Matching a wanted elastic constant C44 within crystals with the cubic Laves structure

I searched 9 crystals with the cubic Laves structure for an elastic constant C44 of 48.11 GPa, allowing 2.00 GPa either way, calculating one candidate at a time with PBEsol in CP2K. The table below lists the mean nearest-neighbour distance of each candidate, taken from earlier calculations.

```
candidate,mean nearest-neighbour distance (Å)
Au2Bi,2.98
HfW2,2.82
ZrAl2,2.80
ZrCd2,2.97
ZrW2,2.84
ScAl2,2.82
LuAl2,2.87
LaAl2,3.04
YAl2,2.93
```

The choice of candidates follows earlier results for crystals with the cubic Laves structure: there, those whose mean nearest-neighbour distance is larger mostly have an elastic constant C44 that is lower.

I calculated ZrAl2 first. The result was 94.53 GPa. That is too high, so I moved to a crystal with a larger mean nearest-neighbour distance: YAl2, at 2.93 Å. It gave 58.03 GPa. Following a straight line through the last two results leads to a mean nearest-neighbour distance of about 2.97 Å. I ran ZrCd2, the nearest remaining candidate at 2.97 Å, and obtained 47.66 GPa. The value is close enough to 48.11 GPa, so this crystal is the one I wanted, found after three runs.